Among 10 crystals that contain boron, one with a maximum zone-centre phonon frequency without LO shift of 642.3 cm⁻¹ (tolerance 30.0 cm⁻¹) is wanted. Candidates are calculated singly with GFN1-xTB in tblite 0.8.0. The mean atomic mass of each candidate is already known:

| candidate | mean atomic mass (u) |
|---|---|
| AlB5P6 (P-6m2) | 22.24 |
| In4BP5 (Cm) | 62.50 |
| B7SbN8 (Amm2) | 19.34 |
| AlB3P2N2 (Cm) | 18.67 |
| FeB3N4 (P-6m2) | 18.04 |
| AlIn2BAs4 (P3m1) | 70.89 |
| GaB5As2N4 (P3m1) | 27.47 |
| B2AsN (R3m) | 27.64 |
| B2AsN (P3m1) | 27.64 |
| B4SbAs2P (R3m) | 43.23 |

Earlier results for crystals that contain boron show that those with a higher mean atomic mass mostly have a lower maximum zone-centre phonon frequency without LO shift. This guides the choice of the next candidate. We start with B4SbAs2P. Its maximum zone-centre phonon frequency without LO shift comes out as 763.3 cm⁻¹. Too high. The next candidate, In4BP5, has a higher mean atomic mass of 62.50 u and gives 638.5 cm⁻¹. This crystal meets the target of 642.3 cm⁻¹ within tolerance, so the search stops.